The task is to find, among 15 crystals of four elements, a crystal whose effective electron mass is 0.641 mₑ, with a tolerance of 0.030 mₑ. Each candidate is calculated in turn using r2SCAN+rVV10 in VASP 6.6.1. The table below lists the minimum direct gap of each candidate, taken from earlier calculations.

```
candidate    structure  minimum direct gap (eV)
HfSiGeO6            P2                    5.042
HfTa2GeO8         Pmm2                    1.477
LaMgNO          P4/mmm                    1.105
GeBi3SbSe7        P3m1                    0.502
KNaTa2O6          Amm2                    2.842
HfTiPb2O6        Fm-3m                    2.945
Ge3SnTeSe3          Pm                    0.801
HfSn2Se3S3          Cm                    1.136
NaCNO               Cm                    5.194
Pb8Te3Se4S          Pm                    0.561
Mo2TeSeS2         P3m1                    1.217
Pb4TeSe2S           Pm                    0.556
HfPt2SnS8         P2/m                    1.378
ScAlInN3          P3m1                    2.665
Cd3Bi2S2Cl8       C2/m                    3.071
```

Since earlier results for crystals of four elements show the effective electron mass mostly to be larger when the minimum direct gap is larger, the candidates are chosen with this in mind. The search begins with HfTiPb2O6, for which the calculation gives 0.837 mₑ. As the result lies above the target, the next choice is HfTa2GeO8, with a smaller minimum direct gap of 1.477 eV. It gives 0.820 mₑ. The result is above the target. We therefore move to a smaller minimum direct gap and take GeBi3SbSe7 (0.502 eV), which gives 0.168 mₑ. The last two results, taken on a straight line, point to a minimum direct gap of about 1.209 eV. We therefore take Mo2TeSeS2, whose minimum direct gap of 1.217 eV is nearest, and obtain 0.669 mₑ. That matches the target, 0.641 mₑ, and the search ends here.